Finding the biaxial strain in the (0001) plane that gives SrSnB2O6 (R-3) a chosen static permittivity

Which biaxial strain in the (0001) plane brings the static permittivity of SrSnB2O6 (R-3) to 9.88, give or take 0.05? Runs with PBE in VASP settle it. The available runs cover 0, +1, +2 and +3 % and nothing in between.

The search opens at 0 %, where the result is 9.57.

The search began at one boundary of the settings, where the value proved too low. Moving to the only side left, it tries +2 % and finds 10.02.

Treating the change between the last two runs as linear, we expect the target near +1.4 %. The run at +1 %, the nearest available, gives 9.76.

The search ends without a match. The target, 9.88, falls between the results for +1 % and +2 %, two adjacent settings, yet both miss it by more than the tolerance. The nearest result is 9.76, from +1 %. Drawing a straight line between the two results puts the target at roughly +1.5 %.